# Ta3NbSe16I2 (F222): setting the uniaxial stress by strain along [001] under uniaxial stress

Goal: find the strain along [001] under uniaxial stress at which Ta3NbSe16I2 (F222) has a uniaxial stress of 0.478 GPa within 0.090 GPa, using PBEsol calculations in VASP. Runs are possible only at -2, -1, +1 and +2 %.

The search begins at -2 %, with a result of -1.024 GPa. It is known that more stretching needs more tensile stress. With the current value too low, that points to +1 %, and the run there gives 0.417 GPa. This falls within the tolerance, so the search for 0.478 GPa ends with two runs.